**Locating a wanted mean nearest-neighbour distance among crystals of space group P4_2/mcm**

Which of 11 crystals of space group P4_2/mcm reaches a mean nearest-neighbour distance of 2.26 Å, within 0.04 Å? To answer this, the mean nearest-neighbour distance is calculated with r2SCAN in VASP, one candidate after another. Each candidate's mean atomic mass is available beforehand and is given in the following table.

```
candidate,mean atomic mass (u)
Bi2O3,93.2
FeGePb,111.9
Cs2TiAg2Te4,115.5
Sc2O3,27.6
P2O3,22.0
LaAl2BiO6,49.8
K2TiAg2Te4,94.7
Rb2TiCu2S4,52.7
Y2O3,45.2
As2O3,39.6
Sb2O3,58.3
```

Among crystals of space group P4_2/mcm, a higher mean atomic mass has mostly gone together with a larger mean nearest-neighbour distance in earlier results, which provides a guide for the search. The search opens with P2O3, for which the mean nearest-neighbour distance comes to 2.03 Å. The result lies below the target, so the next candidate should have a higher mean atomic mass. This is Y2O3, whose mean atomic mass is 45.2 u, and it yields 2.24 Å. It follows that this is the crystal being looked for, found after two runs.